We seek, among 8 crystals of space group R3m that contain sulfur, a crystal whose linear thermal expansion coefficient at 300 K is 4.8 ×10⁻⁶/K, to within 0.1 ×10⁻⁶/K. Candidates are calculated one after another with PBEsol in Quantum ESPRESSO.

Previous calculations supply the shear modulus for all candidates. They are listed below.

```
candidate  shear modulus (GPa)
ZnHgS2                      22
CdHgS2                      16
ZnCdSeS                     22
CdZnS2                      24
MgHgS2                      16
MgZnSeS                     22
ZnBeS2                      45
MgCdS2                      18
```

Among crystals of space group R3m that contain sulfur, a higher shear modulus has mostly gone with a larger linear thermal expansion coefficient at 300 K in earlier results. The search uses this to choose among the candidates.

The search starts with ZnBeS2. The result is 7.0 ×10⁻⁶/K. Since the value is too high, the next candidate should have a lower shear modulus. For CdZnS2 (24 GPa), the result is 5.8 ×10⁻⁶/K. The value lies above the target. A lower shear modulus is called for, and MgCdS2, at 18 GPa, gives 4.4 ×10⁻⁶/K. The result falls short of the target. We therefore turn to ZnHgS2, whose shear modulus of 22 GPa is higher. Its value is 4.8 ×10⁻⁶/K. With this result the target is met within the tolerance. This crystal is the answer, and the search took four runs.